**Density of Ta3WC4 (R-3m) as a function of pressure: locating a target value**

The question addressed here is which pressure gives Ta3WC4 (R-3m) a density of 15.7 g/cm³, to within 0.1 g/cm³. Runs are carried out with PBEsol in Quantum ESPRESSO. It should be borne in mind that the workflow permits runs at 0, 5, 10 and 20 GPa alone.

Starting at 0 GPa yields 15.0 g/cm³. The value so far is too low. Since pressure raises the density, the next setting lies on the side this indicates, and 5 GPa gives 15.2 g/cm³. A straight line through the last two runs reaches the target at about 17.5 GPa. The nearest available setting is 20 GPa, which gives 15.7 g/cm³. The result is within tolerance, which concludes the search.